Crystals that contain oxygen screened by volume per atom

Question: which of the 13 crystals that contain oxygen has a volume per atom of 11.81 Å³, within 0.20 Å³? The volume per atom is calculated with PET-OMat-S in UPET, one candidate at a time. Candidates and their known mean atomic mass:

| candidate | mean atomic mass (u) |
|---|---|
| La3Al3N2O6 (Cm) | 44.4 |
| WMoTeO9 (P2/m) | 45.9 |
| TiMn2MoO6 (R3) | 35.0 |
| SrTiO3 (R3m) | 36.7 |
| KTaO3 (R-3) | 53.6 |
| NdNiO3 (cubic perovskite) | 50.2 |
| Mg2TiSiO6 (R3) | 22.1 |
| NaZnO4 (P2/m) | 25.4 |
| BaSrZr2O6 (Amm2) | 50.3 |
| Ta2PtO6 (P4_2/mnm) | 72.6 |
| ZrHf2GeO8 (P2) | 54.1 |
| Cu3O4 (Fd-3m) | 36.4 |
| TiTa2NbO8 (Imm2) | 52.6 |

Trend for crystals that contain oxygen from earlier results: higher mean atomic mass, mostly larger volume per atom. The candidates are chosen accordingly. For NaZnO4, the first candidate, the volume per atom is 11.35 Å³. Too low, so a crystal with a higher mean atomic mass is next: TiMn2MoO6, with mean atomic mass 35.0 u. It gives 11.76 Å³. The target is 11.81 Å³, and this crystal meets it. Total: two runs.